Which biaxial strain in the (0001) plane brings the minimum direct gap of BN (wurtzite) to 8.09 eV? We accept results within 0.03 eV. Each run is done with FLEUR at the PBE level. The list of possible settings is fixed: 0, +1, +2 and +3 %. Runs at other settings are not possible.

At 0 %, the first calculation gives 8.25 eV. The opening run used one end of the settings. Its value is above what we want. Only the settings on one side can help now. With +2 %, the result is 7.92 eV. A linear estimate from the last two points puts the target near +1.0 %. We run +1 %, the closest setting. It gives 8.09 eV. This value is close enough to the target of 8.09 eV. The search took three runs.

This table gathers all runs described so far. Each row is one run, in order.

| strain (%) | minimum direct gap (eV) |
|---|---|
| 0 | 8.25 |
| 2 | 7.92 |
| 1 | 8.09 |